The density of BaCu2SnSe4 (Ama2) as a function of biaxial strain in the (001) plane

We searched for the biaxial strain in the (001) plane that brought the density of BaCu2SnSe4 (Ama2) to 5.417 g/cm³, to within 0.010 g/cm³, using MACE-MPA-0 calculations in MACE. Only a fixed set of settings was available for the simulations: -3, -2, -1 and 0 %.

Starting at 0 %, the calculation returned 5.306 g/cm³.

With the current value too low, the search drew on a basic fact: stretching a crystal usually lowers its density. Following it, the next run was made at -1 % and gave 5.378 g/cm³.

A linear estimate from the last two runs put the target near -1.5 %, so the run was made at -2 %, the closest setting available. It gave 5.450 g/cm³.

The target of 5.417 g/cm³ lay between the results for -2 % and -1 %, two neighbouring settings, but neither came within the tolerance. The closer of the two was -2 %, at 5.450 g/cm³. A straight line between the two results reached the target at about -1.5 %.